# GaS (single layer): electron affinity against strain along the line at right angles to a shortest lattice vector under uniaxial stress

At which strain along the line at right angles to a shortest lattice vector under uniaxial stress does GaS (single layer) have an electron affinity of 3.87 eV, within 0.01 eV? To be answered by PBE calculations in GPAW. Runs are available only at -0.8, 0, +0.8 and +1.6 %.

The first calculation, at 0 %, gives 3.93 eV. High by more than the tolerance. Second point at +0.8 %: 3.99 eV. A line through the last two results gives about −0.80 %. Nearest setting is −0.8 %, result 3.88 eV. That meets the tolerance. No further runs needed.